The effective hole mass across crystals of four elements and the search for a target value

We ask which of 13 crystals of four elements has an effective hole mass of 1.797 mₑ, within 0.080 mₑ, and calculate the effective hole mass one candidate at a time with TPSS in VASP. A relaxation with r2SCAN precedes these calculations and fixes the structures.

The table below lists the minimum direct gap of every candidate from earlier calculations.

```
candidate   structure  minimum direct gap (eV)
Hf2NbAlO8         I-4                    3.335
Sc2AlInN4        Cmmm                    0.974
Sc2Al3InN6         Cm                    2.075
CsHgAs3O6          R3                    1.996
Li14P2N6O3        P-3                    4.128
Ca2NbBiO6        I4/m                    2.109
ZrHfSi2O8          P2                    3.592
MgSiP2O8         Amm2                    3.936
HfPbBi2O6        Pmm2                    1.256
ZrHfGe2O8          P2                    3.305
ZrAl2PbO6         R32                    2.810
Mg4TiSiO8        P3m1                    4.755
Y2MgP2Br2         R3m                    1.390
```

The choice follows a trend in earlier results for crystals of four elements: a larger minimum direct gap usually comes with a larger effective hole mass.

The search starts with Ca2NbBiO6 and yields 0.451 mₑ.

Too low. The next candidate, MgSiP2O8, has a larger minimum direct gap (3.936 eV) and yields 2.402 mₑ.

From a linear estimate, the target lies at a minimum direct gap of about 3.369 eV. Among the candidates left, Hf2NbAlO8 is closest with 3.335 eV, giving 2.116 mₑ.

A linear estimate from the last two results suggests a minimum direct gap of about 2.665 eV. Among those left, ZrAl2PbO6 is nearest, at 2.810 eV. Its result is 1.244 mₑ.

A linear estimate from the last two results suggests a minimum direct gap of about 3.143 eV. Among those left, ZrHfGe2O8 is closest with 3.305 eV. Its result is 1.587 mₑ.

The search rule, applied to the results so far, puts the minimum direct gap of the wanted crystal between 3.305 eV and 3.335 eV. No remaining candidate has a minimum direct gap in that window, so the screening stops here. The nearest value comes from ZrHfGe2O8, with 1.587 mₑ.